Locating a required minimum direct gap among crystals that contain oxygen

With HSE06@PBE in GPAW, 12 crystals that contain oxygen are calculated one at a time until a minimum direct gap within 0.10 eV of 4.76 eV is found. The structures used here come from an earlier relaxation carried out with PBE.

Below is the known mean atomic mass of every candidate.

| candidate | structure | mean atomic mass (u) |
|---|---|---|
| ZrGeO4 | I-4m2 | 38 |
| CaCO3 | Pnma | 20 |
| HfTa2ZnO8 | P2 | 61 |
| ZnCdPb4O6 | Cm | 92 |
| ZrZnB2O6 | R-3 | 27 |
| InNO4 | P3_221 | 32 |
| ZrGeO4 | P2_1/m | 38 |
| BaSrLi8B4O12 | Cmmm | 20 |
| RbHg2BO3F2 | R32 | 65 |
| Sr2TaGaO6 | I4/m | 52 |
| BaZr2GeO6 | Pmm2 | 49 |
| Sr2GaSbO6 | I4/m | 46 |

For crystals that contain oxygen, previous results show that the minimum direct gap is mostly smaller where the mean atomic mass is higher. The next candidate is chosen with this in mind. ZrZnB2O6 is calculated first, giving a minimum direct gap of 6.29 eV. Since the value lies above the target, BaZr2GeO6 is chosen for its higher mean atomic mass of 49 u. Its result is 4.74 eV. That identifies the crystal in question, and the search stops here.